**Finding a crystal with a given minimum direct gap among crystals that contain rubidium**

The question is which of 12 crystals that contain rubidium has a minimum direct gap of 3.04 eV. A tolerance of 0.30 eV is allowed. Each candidate is calculated one at a time with HSE03 in VASP. The geometry of each crystal was first relaxed with PBE.

The table below lists the known mean atomic mass of each candidate.

| candidate | structure | mean atomic mass (u) |
|---|---|---|
| Rb2TiF6 | P-3m1 | 37 |
| Rb3InO2 | R-3c | 67 |
| RbAgBr2 | P-3m1 | 88 |
| Rb5ICl4 | P4/mmm | 70 |
| Rb2ZrF6 | P-3m1 | 42 |
| RbAsF6 | R-3 | 34 |
| Rb6BiAs | P4/mmm | 100 |
| Rb2SnF6 | P-3m1 | 45 |
| Rb2KScH6 | Fm-3m | 26 |
| RbAgCl2 | P-3m1 | 66 |
| Cs2RbLaCl6 | Fm-3m | 70 |
| RbKIBr | P4/mmm | 83 |

The choice rests on earlier results for crystals that contain rubidium. There, a higher mean atomic mass mostly comes with a smaller minimum direct gap.

We start with Rb3InO2. The result is 0.58 eV. This is too low. So a crystal with a lower mean atomic mass comes next. That is Rb2ZrF6, with a mean atomic mass of 42 u. It gives 8.72 eV. The linear estimate from the last two results is a mean atomic mass of about 59 u. The closest remaining candidate is RbAgCl2, with 66 u. Its result is 3.87 eV. The search ends without a match. The results so far and the search rule place the wanted crystal at a mean atomic mass between 66 u and 67 u. None of the untried candidates lies in that range. The closest result is that of RbAgCl2, at 3.87 eV.